This search looks among 8 crystals of space group Pm for one whose mean nearest-neighbour distance is 2.028 Å within 0.020 Å, calculating candidates one by one with PBEsol in GPAW.

For each candidate, the mean atomic mass is already available, as shown in the following table.

```
candidate     mean atomic mass (u)
Ge2Sn2TeSeS2                    82
Cu4AgPt                         93
MgCd3Te2Se2                     97
Mo4SiGe7                        77
Ti5NiSiPbB                      60
HfTi2Pb3O9                      69
Si7Ge3PbC5                      43
CoNi3SiGe3                      60
```

Since earlier results for crystals of space group Pm show a higher mean atomic mass mostly accompanying a larger mean nearest-neighbour distance, the search among them relied on this tendency.

The search starts with MgCd3Te2Se2, for which the mean nearest-neighbour distance is 2.654 Å. This is too high, so a crystal with a lower mean atomic mass comes next: Si7Ge3PbC5, whose mean atomic mass is 43 u. It gives 2.044 Å. This is the crystal that was sought, and the search ends here.